At which number of layers does the electron affinity of MoS2 (P6_3/mmc) come to 4.30 eV, within 0.01 eV? Calculations with r2SCAN+rVV10 in VASP 6.6.1 are used to answer this. The geometries were taken from an earlier relaxation with PBE+D3(BJ). Calculations are available only at the following settings: 1, 2, 3 and 5 layers.

Starting at 1 layer, the result is 4.23 eV. The first run was made at a setting at one end of the range, and its value was too low, so only settings on one side remain. The next run therefore uses 3 layers, which gives 4.39 eV. The target is enclosed by the runs at 1 layer and 3 layers, so the search moves to 2 layers. This gives 4.30 eV. This value is acceptable, being within the tolerance, and the search concludes with three runs in all.

For reference, the runs described above are tabulated here in the order in which they were performed.

```json
[
  {"layers": 1, "electron affinity (eV)": 4.23},
  {"layers": 3, "electron affinity (eV)": 4.39},
  {"layers": 2, "electron affinity (eV)": 4.30}
]
```